Among 13 crystals of three elements, one with a minimum direct gap of 1.3 eV, within 0.1 eV, is wanted. The calculations are done with LDA in Quantum ESPRESSO 7.5, candidate by candidate.

The volume per atom of each candidate is known from earlier calculations and is listed below.

```
candidate  structure  volume per atom (Å³)
LiSi2N3       Cmc2_1                  9.49
Mg4HgO5         Immm                 10.17
Si2CO2         I-4m2                 10.33
Pb2TeS          R-3m                 28.39
ZnCdSe2         P3m1                 24.20
In2CdS4          I-4                 23.98
TaAlO4         P-4m2                  9.52
NaInS2          R-3m                 19.94
ZrHf3O8         C2/m                 12.25
AlGa2P3         P3m1                 19.73
K3ClO          Pm-3m                 24.67
MgGeAs2        I-42d                 23.99
ZrSiC2           R3m                 12.88
```

We can narrow the search with a trend seen in earlier results for crystals of three elements: those with a larger volume per atom mostly have a smaller minimum direct gap.

1. A first calculation for TaAlO4 gives 3.1 eV.
2. That is too high. Moving to a larger volume per atom, we take AlGa2P3, whose volume per atom is 19.73 Å³. Its result is 1.9 eV.
3. Drawing a straight line through the previous two points, the target should be near a volume per atom of 24.84 Å³. The nearest remaining candidate is K3ClO, at 24.67 Å³, which gives 0.9 eV.
4. From a linear estimate, a volume per atom of about 22.69 Å³ should hit the target. Of the remaining crystals, In2CdS4 is closest at 23.98 Å³, and its result is 1.3 eV.

The search ends here, as this crystal matches what we were looking for.